Aim: find the strain along [111] under uniaxial stress at which BaTiO3 (cubic perovskite) has a transverse strain of -0.357 %, within 0.050 %. The runs use rigid-ion Morse in LAMMPS 22 Jul 2025. Only -3, -1.5, +1.5 and +3 % are on offer as run settings.

We begin at +1.5 %, which gives -0.262 %. Because a crystal that is stretched in one direction usually shrinks across it, and the current value is too high, +3 % is the setting to try next. It gives -0.498 %. No setting hits the target. +1.5 % and +3 % are neighbours and -0.357 % lies between their results, but neither is within the tolerance. Closest is +1.5 % at -0.262 %. A straight line between the two reaches -0.357 % at about +2.1 %.